## Strain along [001] under uniaxial stress as a control on the density of RuRe3 (Imm2)

This section traces a search for the strain along [001] under uniaxial stress at which the density of RuRe3 (Imm2) equals 19.109 g/cm³, within 0.020 g/cm³, based on r2SCAN calculations performed in VASP 6.6.1. Calculations are available only at the following settings: -3.6, -2.4, -1.2 and 0 %.

The search opens with a run at −3.6 %, which gives 19.318 g/cm³. The current value is too high, and the physics offers a clear guide here: stretching a crystal usually lowers its density. Following this, the search turns to −1.2 %, where the value is 19.122 g/cm³. This meets the target of 19.109 g/cm³ within the tolerance, which concludes the search after two runs.